The objective is a band gap of 0.588 eV for AlGa6Sb7 (Imm2), to within 0.005 eV, by adjusting the biaxial strain in the (001) plane. Each run is an r2SCAN calculation in VASP. Calculations are available only at the following settings: -0.5, 0, +0.5 and +1 %.

A first calculation at 0 % yields 0.575 eV. The result lies below the target. To establish the direction, a second run is carried out at +1 %, which yields 0.418 eV. As the last step went the wrong way, the next setting, −0.5 %, is chosen on the other side. It gives 0.600 eV. The neighbouring settings −0.5 % and 0 % give results on either side of 0.588 eV, and both miss the tolerance. The best available setting is therefore −0.5 %, with 0.600 eV. On a straight line between the two results, the target corresponds to about −0.26 %.